### A search through crystals that contain gallium for a specific minimum direct gap

We have 13 crystals that contain gallium and want the one whose minimum direct gap is 1.7 eV, give or take 0.1 eV. Each candidate is calculated separately with HSE03 in the unnamed code. Before these calculations, the structures had been relaxed with a different method, PBEsol. The mean atomic mass of each candidate, known in advance, is listed here.

<table>
<tr><th>candidate</th><th>mean atomic mass (u)</th></tr>
<tr><td>ScAlGaN3 (P3m1)</td><td>30.6</td></tr>
<tr><td>Sc4AlGaAs6 (P3m1)</td><td>60.5</td></tr>
<tr><td>Sc3GaN4 (C2/m)</td><td>32.6</td></tr>
<tr><td>Na2GaCoO4 (C2/m)</td><td>29.8</td></tr>
<tr><td>AlGa2As3 (P3m1)</td><td>65.2</td></tr>
<tr><td>AlGaIn2O6 (R3)</td><td>42.2</td></tr>
<tr><td>AlGa4Sb5 (R3m)</td><td>91.5</td></tr>
<tr><td>AlGa2AsP2 (Imm2)</td><td>50.5</td></tr>
<tr><td>Sc4GaN5 (C2/m)</td><td>32.0</td></tr>
<tr><td>Al2GaSb3 (P3m1)</td><td>81.5</td></tr>
<tr><td>Ga2AsP (R3m)</td><td>61.3</td></tr>
<tr><td>GaP (zinc blende)</td><td>50.3</td></tr>
<tr><td>ZnGa2O4 (spinel)</td><td>38.4</td></tr>
</table>

Among crystals that contain gallium, a higher mean atomic mass has mostly gone together with a smaller minimum direct gap in earlier results, and we can use that to pick candidates.

The calculation for ScAlGaN3, the first candidate, gives 3.6 eV. We are above the target, so I chose Ga2AsP, which has a higher mean atomic mass (61.3 u). The calculation gives 1.7 eV. So this crystal is the one, found after two runs.